### Films that contain mercury: screening by band gap

Using PBEsol in Quantum ESPRESSO 7.5, candidates from 11 films that contain mercury are calculated one after the other until one has a band gap within 0.07 eV of 1.07 eV. Earlier calculations already give the mean nearest-neighbour distance of every candidate, listed below.

| candidate | crystal structure | film | mean nearest-neighbour distance (Å) |
|---|---|---|---|
| HgS(110) | zinc blende | 10.4 Å | 2.50 |
| Ca3Hg2(100) | P4/mbm | 8.4 Å | 3.09 |
| HgRu2Si(110) | P4/mmm | 4.1 Å | 2.53 |
| Hg5SeS4(100) | I-4m2 | 4.2 Å | 2.47 |
| CdNiHg2Pb2(11-20) | R-3m | 4.6 Å | 2.64 |
| Ca3MgHg(100) | – | 8 Å, Mg at the surface | 3.15 |
| HgTe(10-10) | P3_221 | 5.2 Å | 2.80 |
| MgHg2Te2S(100) | Imm2 | 4.5 Å | 2.59 |
| ZnCdHgSe3(11-20) | P3m1 | 4.2 Å | 2.47 |
| Zn3Hg2SeS4(11-20) | R3m | 5.9 Å | 2.32 |
| CdHgSeS(11-20) | R3m | 8.5 Å | 2.51 |

Earlier results for films that contain mercury show that those with a larger mean nearest-neighbour distance mostly have a smaller band gap. This guides the choice among the candidates.

For HgRu2Si(110), the first candidate, the calculated band gap is 0.00 eV. With the value too low, Zn3Hg2SeS4(11-20) comes next for its smaller mean nearest-neighbour distance of 2.32 Å, and it gives 1.80 eV. With the value too high, CdHgSeS(11-20) comes next for its larger mean nearest-neighbour distance of 2.51 Å, and it gives 0.97 eV. The two most recent results, joined by a straight line, point to a mean nearest-neighbour distance of roughly 2.49 Å. HgS(110), with 2.50 Å, is the nearest remaining candidate, and its calculation gave 0.46 eV. The result for HgS(110) moved away from the target, against the rule of thumb, so mean nearest-neighbour distance is not all that counts. The search goes on. With the value too low, Hg5SeS4(100) comes next for its smaller mean nearest-neighbour distance of 2.47 Å, and it gives 1.10 eV. Close enough to 1.07 eV. This crystal is the one, found after five runs.